The aim is to find, among 12 crystals that contain ruthenium, one with a density of 5.4 g/cm³ to within 0.2 g/cm³. Each candidate was calculated in turn with r2SCAN in the unnamed code.

Known values of the mean atomic mass for the candidates are as follows.

```
candidate      structure  mean atomic mass (u)
RuMo2             I4/mmm                    98
Ta2FeRuPb4O12     I4/mmm                    77
Al3NiCuRu           P3m1                    51
Sr2RuPbO6         P4/mmm                    58
Al3Ru4Mo          I4/mmm                    73
RuWN               I-4m2                   100
CaRuO3              Pnma                    38
Al2Ru3Mo3            R32                    81
RuSn2             I4/mcm                   113
CuRuMo2             Cmmm                    89
ZrRuSiN              R3m                    59
InRu2Pb3            Fmmm                   156
```

Among earlier results for crystals that contain ruthenium, those with a higher mean atomic mass mostly have a higher density, which guides the choice here.

The first candidate is Al3NiCuRu, with a density of 6.6 g/cm³. Above the target, hence a lower mean atomic mass: CaRuO3, with 38 u, gives 5.5 g/cm³. That identifies the crystal sought, and no further candidates are needed.